Share of P replaced by As as a means of setting the transverse speed of sound of GaIn3P4 (Amm2)

The aim is to find the share of P replaced by As that brings the transverse speed of sound of GaIn3P4 (Amm2) to 2.128 km/s with a tolerance of 0.030 km/s. Calculations are carried out at the MACE-MPA-0+D3(BJ) level in MACE. Runs are available exclusively at 0, 25, 50, 75 and 100 %, and no intermediate settings were examined.

A first run is performed at 0 % and gives 2.644 km/s. With the extreme setting yielding an excessive value in the first run, the remaining candidates all lie on a single side. The subsequent calculation at 50 % returns 2.261 km/s. The last two runs, joined by a straight line, indicate a setting of about 67 %. The nearest available choice is 75 %, returning 2.110 km/s. At 75 %, the value of 2.110 km/s lies within tolerance, concluding the search after three runs.

The runs are tabulated below in the order in which they were made.

| share replaced (%) | transverse speed of sound (km/s) |
|---|---|
| 0 | 2.644 |
| 50 | 2.261 |
| 75 | 2.110 |